Exercise: at which biaxial strain in the (0001) plane does the volume per atom of Zn3Te2Se (P3m1) reach 27.0 Å³, within 0.1 Å³? Calculations with Stillinger-Weber in LAMMPS answer this. The search is restricted to -2, -1, 0, +1 and +2 %, since no other settings can be run.

Run 1, at 0 %, gives 26.4 Å³.

So far the result is too low, and stretching a crystal usually gives it more volume. This points to +1 %, which gives 26.7 Å³.

A straight line through the last two runs reaches the target at about +2.0 %. The nearest available setting is +2 %, which gives 27.0 Å³.

This matches 27.0 Å³ within the tolerance, which ends the search.